**Finding the pressure at which TiC (rock salt) reaches a chosen volume per atom**

Calculations with GFN1-xTB in tblite 0.8.0 are used to find out which pressure brings the volume per atom of TiC (rock salt) to 9.721 Å³, to within 0.020 Å³. No settings other than 0, 2.5, 5 and 10 GPa can be used in the calculations.

Starting at 0 GPa, the calculated value is 9.799 Å³. At this stage the value is too high. Since pressure lowers the volume per atom, the search moved to 2.5 GPa, and the calculation there gave 9.711 Å³. The result is within the tolerance, so the search is complete after two runs.